I am looking for a crystal among 10 crystals that contain silicon whose Debye temperature is 390.4 K, within 7.0 K. Each candidate is calculated in turn with MACE-MPA-0 in MACE 0.3.16. Here is the mean atomic mass of each candidate, known beforehand.

```json
[
  {"candidate": "Ni2PdPtSi2Ge2 (Pm)", "mean atomic mass (u)": 77.54},
  {"candidate": "ZrHfCo3NiSi4 (P2)", "mean atomic mass (u)": 61.75},
  {"candidate": "TiVSi (half-Heusler)", "mean atomic mass (u)": 42.30},
  {"candidate": "Mg3Si2GeP3N3 (P31m)", "mean atomic mass (u)": 28.05},
  {"candidate": "Ni3PtSi3Ge (Pm)", "mean atomic mass (u)": 66.01},
  {"candidate": "Si11Ge (Pmm2)", "mean atomic mass (u)": 31.80},
  {"candidate": "ScPdSi (P-62m)", "mean atomic mass (u)": 59.82},
  {"candidate": "GaFe2Si (P-6m2)", "mean atomic mass (u)": 52.37},
  {"candidate": "PdPtSi2 (Pmn2_1)", "mean atomic mass (u)": 89.42},
  {"candidate": "Co3PdSi4 (R3)", "mean atomic mass (u)": 49.44}
]
```

Earlier results for crystals that contain silicon show that those with a higher mean atomic mass mostly have a lower Debye temperature. This guides the choice of the next candidate.

The calculation for Si11Ge, the first candidate, gives 523.6 K. Too high, so I pick ZrHfCo3NiSi4, whose mean atomic mass is higher at 61.75 u. Its result is 493.8 K. Since the value is too high, a higher mean atomic mass is needed. PdPtSi2 has 89.42 u and gives 346.0 K. A straight line through the last two results puts the target at a mean atomic mass of about 81.11 u. Of those left, Ni2PdPtSi2Ge2 comes nearest (77.54 u). It gives 346.3 K. The value falls short, so I move to Ni3PtSi3Ge, where the mean atomic mass is lower (66.01 u). It gives 404.5 K. Summary after five runs: the search found no crystal. With 390.4 K as the target, the search rule and the results in hand place the wanted mean atomic mass between 66.01 u and 77.54 u, and no remaining candidate has a value there. The closest result was 404.5 K, for Ni3PtSi3Ge.